# Adjusting share of La replaced by Y to reach a chosen density in LaH2F (P6/mmm)

Target: a density of 3.549 g/cm³ for LaH2F (P6/mmm), within 0.030 g/cm³. To get there, the share of La replaced by Y is changed and each run is calculated in the unnamed code with PBEsol. We can set up runs at 0, 33.3, 66.7 and 100 % and at no other setting.

At 33.3 % the result is 3.735 g/cm³.

The value is above the target. To learn the direction, 66.7 % is tried next and gives 3.560 g/cm³. That is within the tolerance of the target, so the search stops here.